Which of 13 crystals of space group R-3m has a longitudinal speed of sound of 3.635 km/s, within 0.100 km/s? We calculate the longitudinal speed of sound one candidate at a time with PET-OMat-S in UPET 0.3.1.

We already have the mean nearest-neighbour distance for all candidates from earlier calculations. Here they are:

| candidate | mean nearest-neighbour distance (Å) |
|---|---|
| ZnPdO2 | 1.97 |
| CuSbS2 | 2.62 |
| Ti2Ni3S2 | 2.31 |
| Mn6GaInC2 | 2.08 |
| ZnPbTe2 | 3.01 |
| CdSnAs2 | 2.86 |
| Pt4GeS5 | 2.53 |
| PdPtSi4 | 2.51 |
| RuMoN2 | 2.15 |
| NbVSi2 | 2.48 |
| Co2Ni2Ru | 2.49 |
| YbMnO2 | 2.31 |
| Al8Si5B | 2.44 |

Earlier results for crystals of space group R-3m show that those with a larger mean nearest-neighbour distance mostly have a lower longitudinal speed of sound, which helps choose where to look next. The first candidate is NbVSi2, and its longitudinal speed of sound comes out as 6.439 km/s. The result is too high, so the next mean nearest-neighbour distance should be larger. CdSnAs2 has 2.86 Å. It gives 3.639 km/s. That matches the target of 3.635 km/s, and the search ends after two runs.